This section describes how I searched 13 films that contain lithium for a band gap of 4.858 eV (within 0.200 eV), computing the band gap for each candidate in turn with PBEsol in GPAW 26.7.0.

Earlier calculations provide the mean nearest-neighbour distance for each candidate, as listed in the following table.

```
candidate        crystal structure    film  mean nearest-neighbour distance (Å)
LiGaS2(100)                 Pmn2_1  13.3 Å                               2.2568
LiAl(110)                    Fd-3m  11.2 Å                               2.7130
LiBr(10-10)               wurtzite   7.2 Å                               2.4445
Li5Mg(10-10)                 P-62m   9.1 Å                               2.9945
Li2Ga2Se3S(010)                 Cm   7.9 Å                               2.3495
Li2ZnGe(110)                 F-43m   6.5 Å                               2.5699
LiGaSe2(110)                 I-42d   6.2 Å                               2.3895
NaLi5P2(11-20)                P3m1   6.5 Å                               2.5025
Li2Se(111)            antifluorite   3.4 Å                               2.5492
LiAlSi(001)                 P4/nmm  13.2 Å                               2.6258
Li3ICl2(110)                I4/mmm  13.7 Å                               2.5221
LiGa3(111)              Cu3Au type   9.3 Å                               2.8035
LiAgCl2(11-20)                 R3m   8.0 Å                               2.3611
```

For films that contain lithium, earlier calculations show that the band gap mostly falls as the mean nearest-neighbour distance rises: a larger mean nearest-neighbour distance usually comes with a smaller band gap. This guided my choice. The band gap of Li5Mg(10-10), the first candidate, is 0.000 eV. The value is below the target. Moving to a smaller mean nearest-neighbour distance, I calculated LiBr(10-10), whose mean nearest-neighbour distance is 2.4445 Å, and found 4.986 eV. The search therefore ends here, with this crystal as the one sought.